# Search among crystals that contain aluminium for a prescribed band gap

PBEsol calculations in VASP are used to identify, among 11 crystals that contain aluminium, a crystal whose band gap equals 1.359 eV within 0.080 eV. One candidate is calculated at a time. The crystal structures had been relaxed beforehand with PBE.

The following table gives the mean atomic mass of each candidate, which is known in advance.

```
candidate           mean atomic mass (u)
TiAlCoPt (Pmmm)                     82.2
ScAl2InO6 (P2_1/c)                  31.0
KAlMo2O8 (P-3m1)                    32.2
Zn2Al3GaO8 (Cm)                     29.2
MnCrAlSb (P2_1)                     63.9
AlInS3 (R3c)                        47.6
ScAlIn2N4 (P-42m)                   44.7
Al3GaIn4O12 (R3)                    40.1
LaScAl2O6 (P4/mmm)                  33.4
AlNi (CsCl type)                    42.8
Al3Ni12Hg (P4/mmm)                  61.6
```

Among crystals that contain aluminium, a smaller band gap has mostly been found together with a higher mean atomic mass in earlier work. The selection is guided accordingly.

For Zn2Al3GaO8, chosen as the starting candidate, the band gap is found to be 2.114 eV.

A higher mean atomic mass is sought next because the value is too high, and Al3GaIn4O12, with a mean atomic mass of 40.1 u, gives 2.069 eV.

As the result is too high, AlInS3 is calculated next, its mean atomic mass of 47.6 u being higher. It yields 1.324 eV.

AlInS3 gives 1.324 eV and thus meets the target, so no further candidates are calculated after three runs.